The question was at which pressure the density of GeBi2Te2Se2 (R-3m) reaches 8.7 g/cm³, to within 0.1 g/cm³. I've tried to answer it with LDA calculations in CP2K. We can run at 0, 2, 4 and 6 GPa, but not at anything in between or beyond those.

At 0 GPa, the starting point, the result was 7.9 g/cm³.

So far the value had come out too low. As pressure raises the density, the sensible next step was 4 GPa, and that run gave 8.4 g/cm³.

Going by a straight line through the two most recent runs, the target should lie near 6.4 GPa. I used the nearest available setting, 6 GPa, which gave 8.7 g/cm³.

That falls within the tolerance, so no further runs were needed.